Calculations with UPET 0.3.1 at the PET-MAD-S 1.6 level were used to find the biaxial strain in the (0001) plane for which the density of La5Pb3 (P6_3/mcm) lies within 0.01 g/cm³ of 7.84 g/cm³. I could run the calculations only at the following settings: -1.2, 0, +1.2 and +2.4 %.

At 0 %, the first calculation yielded 7.76 g/cm³. The last result was too low, and because stretching a crystal usually lowers its density, the following run used -1.2 %. It returned 7.83 g/cm³. This is within the tolerance, so the search ended there after two runs.